Strain along [11-20] under uniaxial stress required for a given volume per atom in ZrB2 (P6/mmm)

At what strain along [11-20] under uniaxial stress does the volume per atom of ZrB2 (P6/mmm) come to 10.33 Å³, within 0.01 Å³? Calculations with PET-MAD-S 1.6 in UPET 0.3.1 answer this. Values exist only at -0.8, 0, +0.8 and +1.6 %, with no intermediate settings.

A first calculation at 0 % yields 10.26 Å³.

With the current value too low, the search moves to +0.8 %, because stretching a crystal usually gives it more volume. This setting gives 10.33 Å³.

This is within the tolerance of the target, and the search ends.